We look for the isotropic strain that gives SiS2 (Ibam) a shortest interatomic distance of 2.131 Å, within 0.001 Å. Each run is a PBE calculation in the unnamed code. Runs were possible at a fixed set of settings only. These were -5, -1.15, -0.92 and 0 %.

We start at −0.92 %. The result is 2.145 Å. It is known that stretching the lattice lengthens the bonds. With the value too high, the search turns to −5 %. The result there is 2.131 Å. This is close enough to the target of 2.131 Å. The search stops after two runs.